The question is which biaxial strain in the (110) plane brings the volume per atom of Ge2SnPb (P-4m2) to 30.855 Å³, within 0.020 Å³. Calculations with optB86b-vdW in VASP answer it. Runs are possible only at -1.5, -1, -0.5 and 0 %.

Run one is at 0 %. It gives 31.285 Å³. So far the result is too high. Since stretching a crystal usually gives it more volume, the next setting is −0.5 %. It gave 31.144 Å³.

Fitting a straight line to the last two points puts the target at about −1.52 %. The run at −1.5 %, the nearest option, gives 30.843 Å³. The result lies within the tolerance. No further runs are needed.